### The biaxial strain in the (0001) plane needed for a given band gap of Zn5Te4S (R3m)

Here I looked for the biaxial strain in the (0001) plane that gives Zn5Te4S (R3m) a band gap of 0.58 eV, allowing a deviation of 0.01 eV. All runs used PBEsol in Quantum ESPRESSO 7.5. Since the calculations can only be done at -1.2, 0, +1.2 and +2.4 %, the question really comes down to which of these settings gets closest.

I started at −1.2 %, which gives 0.46 eV.

Starting at an extreme setting has a useful consequence here: the value was too low, so every remaining candidate lies on the same side. The next run used +1.2 % and returned 0.54 eV.

Drawing a straight line through the last two results puts the target at roughly +2.4 %. The closest setting I could use is +2.4 %, and it gives 0.58 eV.

This result is within the tolerance, which ends the search.